**The pressure that gives Sc2AlGaO6 (Cm) a chosen lattice parameter a**

This entry records a search for the pressure at which Sc2AlGaO6 (Cm) attains a lattice parameter a of 11.44 Å to within 0.02 Å, using PBEsol in the unnamed code. For this question the available runs cover 0, 4, 8 and 12 GPa only.

A first calculation at 12 GPa returns 11.28 Å. The value so far is too low, and since pressure usually shortens the lattice parameters, the next setting to try is 4 GPa, which gives 11.59 Å.

Taking a straight line through the previous two runs, the target falls at about 7.9 GPa, and the closest setting that can be used, 8 GPa, produces 11.45 Å. The result lies within the allowed deviation from the target, so the search ends after three runs.